**On the biaxial strain in the (010) plane required for a given volume per atom of MgZnSeS (Pmm2)**

For MgZnSeS (Pmm2), the biaxial strain in the (010) plane is sought at which the volume per atom comes to 22.932 Å³, within 0.040 Å³. Each run is a calculation with PBEsol in Quantum ESPRESSO. The set of settings at which calculations were possible is limited to 0, +0.8, +1.6 and +2.4 %.

A first run is made at +2.4 %, giving 23.047 Å³. The search has so far produced a value that is too high. As stretching a crystal usually gives it more volume, the next run is made at +1.6 %, which returns 22.824 Å³. No setting satisfies the requirement. The target, 22.932 Å³, falls between the results obtained with the neighbouring settings +1.6 % and +2.4 %, and neither is within the tolerance. Setting +1.6 % comes nearest, with 22.824 Å³. Interpolating linearly between the two gives approximately +1.99 %.